The aim here is to find the biaxial strain in the (0001) plane at which the effective hole mass of ScAuO2 (P6_3/mmc) comes to 0.656 mₑ, within 0.007 mₑ. Each step is a PBEsol calculation run in Quantum ESPRESSO 7.5. Since calculations could be done at -1.5, 0, +1.5 and +3 % only, the question must be answered among these values.

The first run, at 0 %, gives 0.607 mₑ.
We are below the target, but one result is not enough to fix the direction. A run at +3 % gives 0.702 mₑ.
Fitting a straight line to the last two runs puts the target at about +1.5 %. We take +1.5 %, as close as we can get, and find 0.655 mₑ.
This is within the tolerance, so the search ends here.